# Searching crystals of three elements for a chosen band gap

There are 8 crystals of three elements to choose from, and the one wanted has a band gap of 2.995 eV, to within 0.100 eV. Its band gap is found by calculations with r2SCAN in GPAW, done for one candidate after another. The crystal structures used here had been relaxed beforehand with a different method, PBEsol.

The mean atomic mass of each candidate is already known and is listed in the table below.

| candidate | structure | mean atomic mass (u) |
|---|---|---|
| KNbO3 | Amm2 | 36.0 |
| GeSn3Se4 | R3m | 93.1 |
| CdTiO3 | R32 | 41.7 |
| ZnSnN2 | R-3m | 53.0 |
| Al3InN4 | P-43m | 31.5 |
| AlCuAg | P3m1 | 66.1 |
| LuVO4 | I4_1/a | 48.3 |
| Si5GeN8 | I-4 | 23.2 |

Among crystals of three elements, the band gap has mostly been found to decrease as the mean atomic mass becomes higher in earlier results, so this helped decide which candidate to try next.

1. The first calculation is for KNbO3 and gives 2.393 eV.
2. The value is too low. The next choice is therefore Si5GeN8, which has a lower mean atomic mass of 23.2 u, and its result is 4.246 eV.
3. A straight line through the two latest results points to a mean atomic mass near 31.8 u. The remaining candidate closest to this is Al3InN4 (31.5 u). The calculation yields 3.046 eV.

The result is within the tolerance, which means this crystal is the answer, found after three runs.